Selection from crystals of the CdI2 type by lattice parameter a

Among 14 crystals of the CdI2 type, one with a lattice parameter a of 3.5461 Å, within 0.0600 Å, was to be found. Candidates were calculated one at a time with rev-vdW-DF2 in Quantum ESPRESSO. The mean atomic mass is already known for every candidate and is listed below:

| candidate | mean atomic mass (u) |
|---|---|
| HfS2 | 80.9 |
| PtTe2 | 150.1 |
| RuSe2 | 86.3 |
| Cu2Au | 108.0 |
| PbCl2 | 92.7 |
| PtSe2 | 117.7 |
| PbBr2 | 122.3 |
| ZrTe2 | 115.5 |
| RuS2 | 55.1 |
| GeSe2 | 76.9 |
| SiTe2 | 94.4 |
| VSe2 | 69.6 |
| TaS2 | 81.7 |
| SiO2 | 20.0 |

Earlier results for crystals of the CdI2 type show that those with a higher mean atomic mass mostly have a larger lattice parameter a, and this was used to guide the choice of candidates.

A value of 3.3159 Å was obtained for VSe2, the first candidate. Too low a result was obtained, and the next candidate, RuSe2, was picked for its higher mean atomic mass of 86.3 u. Its result is 3.5617 Å. This crystal is therefore the one that was looked for, and the search was ended there.